At which share of S replaced by Te does MoSeS (single layer) reach a lattice parameter a of 3.229 Å, within 0.010 Å? We answer this with Stillinger-Weber calculations in LAMMPS 22 Jul 2025. Only the settings 0, 25, 50, 75 and 100 % are available for runs.

First, at 25 %: 3.278 Å.

Too high so far. To find the right direction, a second run at 50 % is made, giving 3.326 Å.

Since the value moved away, we try 0 % instead, which yields 3.224 Å.

Since this falls within the tolerance, no further run is needed.